## Finding the thickness of a film with (001) faces that gives TiO2 (I4_1/amd) a chosen mean nearest-neighbour distance

We want the thickness of a film with (001) faces that brings the mean nearest-neighbour distance of TiO2 (I4_1/amd) to 1.9456 Å. A deviation of up to 0.0006 Å is accepted. The runs use PBE, in VASP. Calculations can be run at 4.9, 7.3, 9.7 and 12.1 Å, and at no other setting.

At 4.9 Å, the starting point, the value is 1.9362 Å. Starting at an extreme setting gave a value that was too low. Only one direction is now open. The next run uses 9.7 Å and returns 1.9470 Å. The target lies between the results at 4.9 Å and 9.7 Å. So the next run is at 7.3 Å, between the two. It gives 1.9454 Å. The result falls within the tolerance. No further runs are needed.